To find which of 9 crystals of space group P-3m1 has a band gap of 3.032 eV within 0.100 eV, I calculated the band gap for one candidate at a time with HSE06+D3 in VASP 6.6.1. Previous calculations have already provided the volume per atom of all candidates, as shown here:

| candidate | volume per atom (Å³) |
|---|---|
| Al2Cd2Se5 | 24.50 |
| TiN2O6F2 | 11.03 |
| In2Se3 | 26.13 |
| Zn2Al2Se5 | 22.37 |
| TiAs2O6F2 | 14.25 |
| Mg2Al2Se5 | 23.15 |
| TiP2O6F2 | 12.91 |
| Mg2Al2Te2S3 | 23.94 |
| WSeS | 19.08 |

Among crystals of space group P-3m1, a larger volume per atom has mostly gone together with a smaller band gap in earlier results, and we can use that to pick candidates. The calculation for Al2Cd2Se5, the first candidate, gives 1.342 eV. That is too low, so the next candidate should have a smaller volume per atom: WSeS, with 19.08 Å³. It gives 1.481 eV. The result is below the target, so I moved to a crystal with a smaller volume per atom, namely TiN2O6F2 (11.03 Å³). That gives 3.010 eV. With 3.010 eV, TiN2O6F2 is close enough to 3.032 eV. The search needed three runs.